**Selecting a crystal with a target density from crystals that contain germanium**

To identify a crystal with a density of 3.7 g/cm³ (tolerance 0.3 g/cm³) among 11 crystals that contain germanium, r2SCAN calculations were run in VASP 6.6.1 for one candidate at a time. The table below lists the mean atomic mass, known in advance for each candidate.

| candidate | structure | mean atomic mass (u) |
|---|---|---|
| Hf3GeO8 | P312 | 61.34 |
| Ni6IrRuSi6Ge2 | R3 | 59.95 |
| MgGeN2 | R3m | 31.24 |
| RuGe | Pnma | 86.85 |
| ZrWSi2Ge2 | C2 | 79.42 |
| Ge3C | P-4m2 | 57.48 |
| Ru4GeP | P4mm | 84.65 |
| GeSnS4 | I-4 | 53.26 |
| GeSnC | P3m1 | 67.78 |
| Si7GeC6 | Cm | 24.38 |
| Mg2Ge2N3Cl3 | R3 | 34.22 |

Earlier results for crystals that contain germanium showed that those with a higher mean atomic mass mostly had a higher density. This guided the choice of candidates.

The initial candidate, ZrWSi2Ge2, gave a density of 8.3 g/cm³.

Since the value exceeded the target, the next candidate had a lower mean atomic mass. This was Mg2Ge2N3Cl3 (34.22 u), which gave 3.8 g/cm³.

With this result, the crystal that was looked for had been found.